# Strain normal to the plane of W2MoSi6 (C222) as a function of biaxial strain in the (001) plane

Calculations with RPBE in VASP are used to locate the biaxial strain in the (001) plane at which the strain normal to the plane of W2MoSi6 (C222) equals −0.62 % to within 0.10 %. Runs are available only at -2, -1, +1 and +2 %.

We begin at +2 % and obtain −1.25 %. The last result is too low. Given that a crystal that is stretched in a plane usually gets thinner across it, the search continues with +1 %. The result there is −0.64 %. This meets the target of −0.62 % within the allowed deviation. No further runs are needed.